**Matching a required minimum direct gap of GaAs (wurtzite) through the thickness of a film with (10-10) faces**

Using HSE06@PBE in GPAW, we searched for the thickness of a film with (10-10) faces at which the minimum direct gap of GaAs (wurtzite) came to 2.5 eV, within 0.1 eV. All crystals had first been relaxed with PBEsol, and these structures were then used for the calculations. We were able to run the calculations at 3.5, 6.9, 10.4 and 13.9 Å and at no other settings.

The first run, at 6.9 Å, gave 1.8 eV. The value was below the target. Since one run could not show the direction, a second run was made at 13.9 Å, which gave 1.5 eV. The last step had gone the wrong way, so the next run was made at 3.5 Å, on the other side. It gave 2.5 eV. This result was close enough to the target of 2.5 eV, and the search was stopped after three runs.